Using PBE in the unnamed code, we calculate the band gap of 11 crystals of three elements one by one until one reaches 0.27 eV within 0.05 eV.

Known mean atomic masses of the candidates:

```
candidate  structure  mean atomic mass (u)
NaFe2S4         P2/m                 37.56
CoAuSn8         C222                120.56
CuAu5Sn2        Pmm2                160.73
Mn3CoTe4        C2/m                 91.77
Mg3CdO4         P3m1                 31.17
In6AsP5           Cm                 76.56
Zn3CdO4        P-43m                 46.57
SbAsO4          Pnna                 43.45
ScGa3C3     P6_3/mmc                 41.45
ZnCdSe2        P-4m2                 83.93
Zn6SnSe7      I4/mmm                 75.98
```

Earlier results for crystals of three elements show that those with a higher mean atomic mass mostly have a smaller band gap. This guides the choice.

We start with CuAu5Sn2. Its band gap comes out as 0.00 eV.

Too low. We move to a lower mean atomic mass and take CoAuSn8 (120.56 u), which gives 0.00 eV.

Below target. The next candidate, Mn3CoTe4, has a lower mean atomic mass of 91.77 u and gives 0.00 eV.

Since the value is too low, we pick Zn6SnSe7, whose mean atomic mass is lower at 75.98 u. The result is 0.00 eV.

This is too low, so next is a crystal with a lower mean atomic mass: Zn3CdO4, with 46.57 u. It gives 0.31 eV.

This crystal fits the target within tolerance, so the search stops here.